For Ca2AsCl (P3m1), the biaxial strain in the (0001) plane giving a density of 2.78 g/cm³ within 0.01 g/cm³ is sought through PBEsol calculations in Quantum ESPRESSO. Within this study, simulations are restricted to -1.5, 0, +1.5 and +3 %.

Starting from 0 %, the result is 2.72 g/cm³. Because stretching a crystal usually lowers its density, a result that is too low points to -1.5 % as the next setting. This run gives 2.78 g/cm³. With 2.78 g/cm³ at -1.5 %, the target of 2.78 g/cm³ is reached in two runs.